This entry seeks the biaxial strain in the (001) plane at which CrC (rock salt) has a density of 6.75 g/cm³. A deviation of 0.01 g/cm³ is accepted. The runs use MACE-MPA-0 in MACE 0.3.16. The permitted settings are -3, -2, -1 and 0 %. Runs at other settings are not possible.

Run one is at 0 %. It gives 6.56 g/cm³. The result up to now is too low. The relevant fact is that stretching a crystal usually lowers its density. This points toward −1 %. At −1 % the value is 6.63 g/cm³. By a linear estimate, the target lies near −2.7 %. The next run uses −3 %, which is nearest. It gives 6.75 g/cm³. This value counts as a match for the target of 6.75 g/cm³. The search ends here.